**Search for the strain along [0001] under uniaxial stress that gives Ru4Si3Ge (R3) a target volume per atom**

At which strain along [0001] under uniaxial stress does Ru4Si3Ge (R3) have a volume per atom of 13.978 Å³? A deviation of up to 0.020 Å³ is accepted. The search uses MACE-MPA-0 calculations run in MACE 0.3.16. Calculations can be performed at 0, +1.5, +3 and +4.5 % and at no other setting.

Run 1: 0 %. Result: 13.556 Å³. The last result was too low. It follows from physics that stretching a crystal usually gives it more volume. The search accordingly proceeds to +1.5 %. The run gives 13.692 Å³.

The last two results define a straight line. It meets the target near +4.7 %. The next run is at +4.5 %, the nearest available setting, and gives 13.982 Å³. The target of 13.978 Å³ is met within the tolerance. The search stops here.